The minimum direct gap across crystals of space group C2: a search for a set value

Which of 10 crystals of space group C2 has a minimum direct gap of 3.694 eV, within 0.200 eV, is determined by calculating the minimum direct gap of one candidate at a time with LDA in CP2K. Geometries were taken from a prior relaxation with PBEsol. The mean atomic mass of each candidate is already known and is listed below.

```
candidate    mean atomic mass (u)
TiGe2O6                        32
Cd2Si2Sb3P                     85
YSc2In3N6                      51
SiO2                           20
Ti3SiO8                        25
YSc2B3N6                       25
SiGe3O8                        31
Sc2GaInB2N6                    32
Si2GeSnO8                      31
SiC3O8                         16
```

The selection relies on a trend seen in earlier results for crystals of space group C2: a higher mean atomic mass mostly accompanies a smaller minimum direct gap.

1. Cd2Si2Sb3P is calculated first. Its minimum direct gap is 0.409 eV.
2. Since the value falls short of the target, the search moves to a lower mean atomic mass and takes YSc2In3N6 (51 u). Its result is 1.651 eV.
3. With the value too low, the next choice is SiGe3O8, whose mean atomic mass of 31 u is lower. The calculation gives 3.660 eV.

With this result the target of 3.694 eV is met within the tolerance, and the search among the crystals ends here.